Selection from crystals that contain phosphorus by minimum direct gap

Which of 14 crystals that contain phosphorus has a minimum direct gap of 1.274 eV, within 0.050 eV, is examined here with r2SCAN in GPAW 26.7.0, the minimum direct gap being calculated for one candidate at a time.

Earlier calculations provide the formation energy for each candidate, as summarized below.

```
candidate  structure  formation energy (eV/atom)
NaPSe2          C2/m                     −0.5787
FeP2            Pnnm                     −0.4168
GaIn3P4        P-43m                     −0.3998
AlTlAsP         Pmm2                     −0.2782
Al6PN5            Cm                     −1.2619
K4HgP2          R-3m                     −0.4972
Rb6SbPTe8       Amm2                     −0.7943
In4AsP3           Cm                     −0.3794
SrCdPF        P4/nmm                     −2.0168
Ga2InP3         P3m1                     −0.4351
Lu2BeP2S       P-6m2                     −1.2068
Mg2PCl         P-6m2                     −1.1304
CsZn4P3       P4/mmm                     −0.4234
ZrP2S6          Fdd2                     −0.8244
```

Earlier results for crystals that contain phosphorus show that those with a higher formation energy mostly have a smaller minimum direct gap. This trend was used to guide the choice of candidates.

A value of 0.679 eV is found for the first candidate, Rb6SbPTe8. The value is too low, and Al6PN5, having a lower formation energy of −1.2619 eV/atom, is therefore examined. It gives 1.273 eV. This crystal is therefore the one that was sought, and the search was concluded after two runs.